BaO2 (I4/mmm): setting the band gap by way of the share of Ba replaced by Sr

We want the share of Ba replaced by Sr at which BaO2 (I4/mmm) has a band gap of 2.76 eV, give or take 0.03 eV. To find it we run PBEsol calculations with the unnamed code. We're limited here, because the only settings available for a run are 0, 25, 50, 75 and 100 %.

Our opening run at 0 % yields 2.06 eV. An extreme setting was tried first, and its value is too low. The search therefore moves to the remaining side, starting with 25 %, which yields 2.23 eV. The step was in the right direction but too small. At 50 %, further on, we get 2.40 eV. Right direction, not enough distance, so we push on to 100 %, which gives 2.75 eV. So we have hit the target of 2.76 eV within the tolerance, and it took four runs in total.

If you want the whole sequence at a glance, every run so far is in the table below, in the order it was made.

```json
[
  {"share replaced (%)": 0, "band gap (eV)": 2.06},
  {"share replaced (%)": 25, "band gap (eV)": 2.23},
  {"share replaced (%)": 50, "band gap (eV)": 2.40},
  {"share replaced (%)": 100, "band gap (eV)": 2.75}
]
```